The question is which of 15 crystals of space group Pm-3m that contain carbon comes within 4.00 GPa of an elastic constant C44 of 95.99 GPa. Calculations with SevenNet-0 in SevenNet 0.13.0 check one candidate at a time.

Each candidate already has a calculated formation energy. The values are these:

```
candidate  formation energy (eV/atom)
Zr3VC4                        −0.5646
ZnCo3C                        −0.0597
Ti3VC4                        −0.7922
TaNb3C4                       −0.5579
AlCo3C                        −0.2710
Hf3AlC                        −0.6529
Ti4C3N                        −1.1659
Co3PbC                         0.2487
Nb3VC4                        −0.4264
Ta3VC4                        −0.5354
Ti3TaC4                       −0.8979
Gd3TiC                         0.0578
TaMo3C4                       −0.1041
Gd3ZnC                        −0.3302
HfTa3C4                       −0.7517
```

Earlier results on crystals of space group Pm-3m that contain carbon guide the selection. Where the formation energy is higher, the elastic constant C44 is mostly lower.

The search begins with Gd3ZnC, whose elastic constant C44 is 23.77 GPa.

The result stays under the target. The next candidate, Ti4C3N, has a lower formation energy (−1.1659 eV/atom) and gives 138.94 GPa.

By a straight line through the last two results, the target lies near a formation energy of −0.8542 eV/atom. Closest among those left is Ti3TaC4 with −0.8979 eV/atom, and it gives 111.92 GPa.

From a straight line through the last two points, the target falls at a formation energy of about −0.7399 eV/atom. We take HfTa3C4 (−0.7517 eV/atom), the nearest one left, and get 98.00 GPa.

The target is met by HfTa3C4, at 98.00 GPa.